Which of 8 crystals of space group P2 has a maximum zone-centre phonon frequency without LO shift of 445.6 cm⁻¹, to within 7.0 cm⁻¹? To answer this, the maximum zone-centre phonon frequency without LO shift is calculated candidate by candidate with PBE+D3(BJ), using the unnamed code. For each candidate, the volume per atom is already known from previous calculations, as the table shows.

```
candidate,volume per atom (Å³)
ZrHfF8,12.59
ZrHfCl8,27.74
ScNbCl8,26.47
ZrHfBr8,32.33
ZrHfI8,39.77
ScTaCl8,26.65
ScVCl8,24.90
HfTiCl8,26.40
```

The choice of candidate follows a trend seen in earlier results for crystals of space group P2: where the volume per atom is larger, the maximum zone-centre phonon frequency without LO shift is mostly lower.

The first candidate is ZrHfI8, for which the maximum zone-centre phonon frequency without LO shift comes out as 218.8 cm⁻¹. Since the result lies below the target, we turn to a crystal with a smaller volume per atom, namely ScVCl8 at 24.90 Å³. It gives 440.9 cm⁻¹. With this value inside the tolerance, the crystal sought has been found, and the search ends after two runs.